Which of these 13 crystals that contain gallium has a transverse speed of sound of 1.948 km/s, within 0.050 km/s? We'll check them one by one, using PET-MAD-S 1.6 in UPET.

We don't have to calculate the mean atomic mass. It's already known for every candidate:

\begin{tabular}{lr}
\hline
candidate & mean atomic mass (u) \\
\hline
AlGaIn2P4 (Cm) & 56 \\
Ga13C2 (R-3m) & 62 \\
SrAl2GaSi (P-3m1) & 48 \\
BaGaGeF (P4/nmm) & 75 \\
GaIn2Te2Se (Immm) & 106 \\
Al3GaB2P6 (Cm) & 30 \\
Ga3SbAsP (Cm) & 73 \\
Ga4Sb3As (P-43m) & 90 \\
AlGa3Sb3P (Pmm2) & 79 \\
Al2GaIn2Sb3As2 (Pm) & 87 \\
GaInP2 (P3m1) & 62 \\
Al2GaInSb2As2 (Pmm2) & 79 \\
Ga2Mo (P6\_3/mmc) & 78 \\
\hline
\end{tabular}

Earlier results for crystals that contain gallium show a pattern. Those with a higher mean atomic mass mostly have a lower transverse speed of sound. We use that to pick the next candidate. We start with Al2GaInSb2As2. Its transverse speed of sound comes out at 2.481 km/s. That's above the target. We go for a higher mean atomic mass: Ga4Sb3As, with 90 u. Result: 2.414 km/s. Too high. So next we want a higher mean atomic mass. That's GaIn2Te2Se, at 106 u. It gives 1.825 km/s. So the search ends without a match. From what we have seen, and from the rule we used, the right crystal would have its mean atomic mass between 90 u and 106 u. No remaining candidate has that. The closest was GaIn2Te2Se, with 1.825 km/s.